### Screening crystals that contain tantalum for a target mean nearest-neighbour distance

Calculations with SevenNet-0 in SevenNet, done for one candidate at a time, are used to find which of 12 crystals that contain tantalum has a mean nearest-neighbour distance of 2.61 Å, within 0.03 Å. The mean atomic mass, already known, is listed for each candidate below.

```
candidate   structure  mean atomic mass (u)
TaCd3      Cu3Au type                   130
TaNbCo6        P4/mmm                    78
TaNbCo2        P4/mmm                    98
Ti4TaN5          Immm                    44
ScTa2FeO8        Imm2                    49
LaTaO4           Cmmm                    64
ScTaO4           C2/c                    48
K2TaNbO6       P4/mmm                    45
Ti4TaCN4         Imm2                    44
TaCdSe2         P-6m2                   113
LuTaO4          P-4m2                    70
Ta2NbN3          Amm2                    83
```

Since earlier results for crystals that contain tantalum show a larger mean nearest-neighbour distance mostly where the mean atomic mass is higher, the candidates are chosen with this in mind.

First comes LuTaO4, whose mean nearest-neighbour distance comes out as 2.10 Å. This is too low, so a crystal with a higher mean atomic mass comes next: TaCdSe2, whose mean atomic mass is 113 u. It gives 2.69 Å. Linear estimate from the last two results: a mean atomic mass of about 107 u. Nearest among those left is TaNbCo2 with 98 u. Its result is 2.61 Å. Since the result falls within the tolerance of the target, this crystal is the answer and the search ends.